**Finding the biaxial strain in the (0001) plane at which Ga8As7P (P3m1) reaches a given minimum direct gap**

In this exercise, the biaxial strain in the (0001) plane is varied until the minimum direct gap of Ga8As7P (P3m1) equals 0.638 eV within 0.002 eV. The values are calculated with PBE+D3 using CP2K. It should be mentioned that the crystal structures had been relaxed with PBEsol before these values were calculated. Only the settings -2.4, -1.6, -0.8 and 0 % may be used for runs. Intermediate values are not accessible.

We begin at -2.4 %, which yields 0.643 eV.
The first run was made at the extreme setting, and the value obtained is too high. Only settings on one side remain, so -1.6 % is taken next. It gives 0.637 eV.
This lies within the tolerance of the target, and the search ends here after two runs.
If the value is taken to vary linearly between the runs, the target of 0.638 eV itself corresponds to about -1.733 %.